Target uniaxial stress for Cd3HgS4 (P3m1), varying the strain along [11-20] under uniaxial stress

This search looks for the strain along [11-20] under uniaxial stress that brings the uniaxial stress of Cd3HgS4 (P3m1) to 0.281 GPa, within 0.070 GPa, using MACE-MPA-0+D3(BJ) in MACE. Calculations are available at -2, -1, +1 and +2 % and at no other settings.

At +2 % the result is 0.587 GPa. Current result too high, and more stretching needs more tensile stress, so the search moves to -1 %. Result: -0.336 GPa. A linear estimate from the last two runs points to about +1.0 %. The closest available setting, +1 %, gives 0.294 GPa. This is within the tolerance, so the search ends.

Full run list, in order:

| strain (%) | uniaxial stress (GPa) |
|---|---|
| 2 | 0.587 |
| -1 | -0.336 |
| 1 | 0.294 |